The mean nearest-neighbour distance of crystals of space group I-4m2 that contain copper: a search for a given value

To find a crystal among 11 crystals of space group I-4m2 that contain copper with a mean nearest-neighbour distance of 2.466 Å, within 0.030 Å, the candidates were calculated one by one with PET-OMat-S, using UPET.

The mean atomic mass of each candidate was already known and is listed in the following table.

| candidate | mean atomic mass (u) |
|---|---|
| LaMnCuGe2 | 80.53 |
| AlCuAg2 | 76.57 |
| Al2CuAsTe2 | 74.61 |
| TiCu2PbO4 | 55.77 |
| CdCu2O3 | 47.92 |
| Li2CoCuO4 | 25.04 |
| Li2NiCuO4 | 25.01 |
| NiCu2Ag | 73.41 |
| MnCuSb | 80.08 |
| AlCoCuAg | 64.33 |
| TiCu2Ag | 70.71 |

For crystals of space group I-4m2 that contain copper, a higher mean atomic mass had mostly coincided with a larger mean nearest-neighbour distance in earlier results, so candidates were selected with this in mind.

First, Li2NiCuO4 was calculated, with a result of 1.959 Å. Since the result was too low, the next candidate was chosen with a higher mean atomic mass. This was TiCu2PbO4 (55.77 u), which gave 2.100 Å. The value fell short of the target, and MnCuSb, whose mean atomic mass of 80.08 u was higher, was calculated next. It gave 2.644 Å. A linear estimate from the last two results put the target near a mean atomic mass of 72.13 u. The closest remaining candidate was NiCu2Ag (73.41 u), which gave 2.631 Å. This was too high, so a crystal with a lower mean atomic mass was tried next: AlCoCuAg, with a mean atomic mass of 64.33 u. It gave 2.607 Å. The search ended without a match. Based on the results and the rule that guided the search, the wanted crystal should have had a mean atomic mass between 55.77 u and 64.33 u, but none of the untried candidates fell in that range. The closest result was that of AlCoCuAg, at 2.607 Å.